Strain along [1-100] under uniaxial stress required for a given mean nearest-neighbour distance of Zn2Cd3Se2S3 (R3m)

Target: a mean nearest-neighbour distance of 2.412 Å for Zn2Cd3Se2S3 (R3m), within 0.001 Å. Variable: strain along [1-100] under uniaxial stress. Method: PBEsol in VASP. The available settings are restricted to -4.5, -3, -1.5 and 0 %.

At −1.5 %, the first calculation yields 2.420 Å.

−3 % is chosen next because the value so far is too high and stretching a crystal usually moves its atoms apart. It gives 2.416 Å.

By a linear estimate through the last two points, the target lies at about −4.5 %. The next run uses −4.5 % and yields 2.412 Å.

The run at −4.5 % gives 2.412 Å, which meets the target of 2.412 Å. The search is complete after three runs.

All runs are collected in the following table in chronological order.

```json
[
  {"strain (%)": -1.5, "mean nearest-neighbour distance (Å)": 2.420},
  {"strain (%)": -3, "mean nearest-neighbour distance (Å)": 2.416},
  {"strain (%)": -4.5, "mean nearest-neighbour distance (Å)": 2.412}
]
```